# Finding the strain along [010] under uniaxial stress that gives FeNiB2 (Amm2) a chosen density

At which strain along [010] under uniaxial stress does the density of FeNiB2 (Amm2) reach 7.175 g/cm³, within 0.006 g/cm³? Calculations with MACE-MPA-0 in MACE answer this. Calculations are available only at -2, -1, 0, +1 and +2 %.

A first calculation at 0 % yields 7.221 g/cm³. The last result was too high. In general, stretching a crystal usually lowers its density. This led to +1 % as the next setting, with a result of 7.189 g/cm³. The target is still further on. The next run is made at +2 %. It gives 7.157 g/cm³. The search ended without a suitable setting. The settings +1 % and +2 % are neighbours, and the target lies between their results. Neither result is within the tolerance. The closest is +1 %, with 7.189 g/cm³. Linear interpolation places the target of 7.175 g/cm³ at about +1.4 %.

A full list of the runs follows. The table keeps the order in which they were made.

| strain (%) | density (g/cm³) |
|---|---|
| 0 | 7.221 |
| 1 | 7.189 |
| 2 | 7.157 |